### Screening of crystals that contain phosphorus for a target estimated Vickers hardness

Among 11 crystals that contain phosphorus, the aim was to find one with an estimated Vickers hardness of 7.9 GPa within 0.1 GPa. The estimated Vickers hardness was calculated for one candidate at a time with PET-OMat-S+D3(BJ) in UPET 0.3.1. Values of the volume per atom from earlier calculations are given for all candidates in the table that follows.

```
candidate    structure  volume per atom (Å³)
Ga4InAs4P          I-4                 23.34
Al2AsP             R3m                 21.46
In2AsP             R3m                 27.05
Ga2AsP             R3m                 21.52
AlGa2SbP2           Cm                 22.71
GaIn2P3          I-4m2                 23.67
B6Sb5P            P31m                 16.58
InBAsP             R3m                 19.26
Al5As2P3         I-4m2                 21.22
In2SbP          Pmn2_1                 29.93
Ga2B2Sb2AsP         Pm                 19.71
```

Among crystals that contain phosphorus, earlier results showed that the estimated Vickers hardness was mostly lower where the volume per atom was larger, and candidates were chosen accordingly.

Starting with AlGa2SbP2, we obtained 6.1 GPa. The next candidate, Ga2B2Sb2AsP, was chosen for its smaller volume per atom of 19.71 Å³, because the previous value was too low. It gave 6.4 GPa. The result was too low, so a crystal with a smaller volume per atom was chosen next: B6Sb5P, with a volume per atom of 16.58 Å³. It gave 13.8 GPa. Fitting a straight line to the last two points gave a volume per atom of roughly 19.08 Å³ for the target. The candidate nearest to this, InBAsP (19.26 Å³), gave 6.6 GPa. The search ended without a match. From the results obtained and the rule that guided the search, the volume per atom of the wanted crystal was expected to lie between 16.58 Å³ and 19.26 Å³, but none of the untried candidates fell in that range. The closest result was that of InBAsP, at 6.6 GPa.